The question is which of 14 crystals that contain boron reaches a minimum direct gap of 6.9 eV, to within 0.3 eV. Each candidate is calculated separately with GLLB-SC, using GPAW. The structures used here are not relaxed with the same method. They were relaxed earlier with PBEsol. Below, the candidates are listed together with their mean atomic mass, which is known beforehand.

| candidate | mean atomic mass (u) |
|---|---|
| AlBP2 (R3m) | 24.9 |
| NaBF4 (Cmcm) | 18.3 |
| Al2BN3 (P-3m1) | 17.8 |
| AlB2Sb3 (I-4m2) | 69.0 |
| GaBO3 (R-3c) | 25.7 |
| Al2B3N5 (C2) | 15.6 |
| InBO3 (R-3c) | 34.7 |
| AlBO3 (R-3c) | 17.2 |
| B6P (R-3m) | 13.7 |
| GaBP2 (P3m1) | 35.6 |
| AlB3N4 (P3m1) | 14.4 |
| MgZrB2O6 (R-3) | 23.3 |
| AlBP2 (P3m1) | 24.9 |
| Al3BN4 (C2/m) | 18.5 |

To decide which candidate to try, we use what is known about crystals that contain boron. Earlier results show that those with a higher mean atomic mass mostly have a smaller minimum direct gap.

The first candidate is MgZrB2O6. Its minimum direct gap comes out as 7.8 eV. Too high. Following the rule of thumb, we pick GaBO3, with a higher mean atomic mass of 25.7 u. The result is 6.7 eV. GaBO3 meets the target with 6.7 eV. The search took two runs.